Calculations with PBEsol in the unnamed code determine at which biaxial strain in the (010) plane the minimum direct gap of La2TaSbO8 (Cm) reaches 3.42 eV within 0.01 eV. Runs exist for -1, 0, +1 and +2 % and for no other setting.

The first run, at 0 %, gives 3.49 eV. This is too high, and one run does not show which way to go, so a second run is made at +1 %. It gives 3.46 eV. A linear estimate from the last two runs puts the target at about +2.3 %. The nearest setting available is +2 %, which gives 3.42 eV. The target of 3.42 eV is thus met within tolerance, after three runs.

All runs described above are listed below in the order in which they were performed.

```
strain (%)  minimum direct gap (eV)
0                              3.49
1                              3.46
2                              3.42
```